Matching a specified minimum direct gap among crystals of space group C2/m

Using GPAW 26.7.0 and HSE06@PBE, the minimum direct gap is calculated for candidates from a set of 12 crystals of space group C2/m, one at a time, until a value within 0.200 eV of 5.624 eV is found. The crystal structures were relaxed beforehand with PBEsol. Candidates and their known mean atomic mass:

```
candidate  mean atomic mass (u)
CdPb3Te4                  155.6
Al3InN4                    31.5
Sr2SiCN4                   33.9
KHgS                       90.6
Li5TaO5                    26.9
AgPS3                      47.0
Li2YBiS4                   55.0
Pb7Te6Se                  163.9
MgSnO3                     38.2
Na6LiAgS4                  31.7
Mg4Zn3O7                   29.0
LiNbO3                     29.6
```

Earlier results for crystals of space group C2/m show that those with a higher mean atomic mass mostly have a smaller minimum direct gap. This guides the choice of candidates.

Starting with Sr2SiCN4, the calculation yields a minimum direct gap of 2.859 eV.

Below target. Selecting a lower mean atomic mass: Li5TaO5, mean atomic mass 26.9 u, result 5.783 eV.

Li5TaO5 meets the target with 5.783 eV. The search required two runs.